11 crystals that contain lead are candidates. Goal: density of states near the Fermi level 0.271 states/eV per atom within 0.010 states/eV per atom. The density of states near the Fermi level of each is computed in turn with WC in Quantum ESPRESSO. For each candidate, the volume per atom is already available from earlier calculations. Values are listed below.

```
candidate           volume per atom (Å³)
ZrNbPb2O6 (P4/mmm)                 13.75
TaRuPb2O6 (P4/mmm)                 12.74
Sc3PbC (Pm-3m)                     18.36
SnPb (P4/mmm)                      30.06
TaFePb2O6 (P4/mmm)                 12.56
YPb3 (Cu3Au type)                  27.77
PtPb (NiAs type)                   21.99
RhPb (NiAs type)                   20.33
IrPb (NiAs type)                   20.79
PdPb (NiAs type)                   21.59
SnPb (CsCl type)                   28.05
```

Guide for the choice: in earlier results on crystals that contain lead, those with a larger volume per atom mostly had a higher density of states near the Fermi level.

The search begins with PtPb, which gives 0.491 states/eV per atom. Too high. Next is TaFePb2O6, with the smaller volume per atom of 12.56 Å³, giving 0.276 states/eV per atom. With a target of 0.271 states/eV per atom, this crystal meets the criterion, and no further crystals are needed.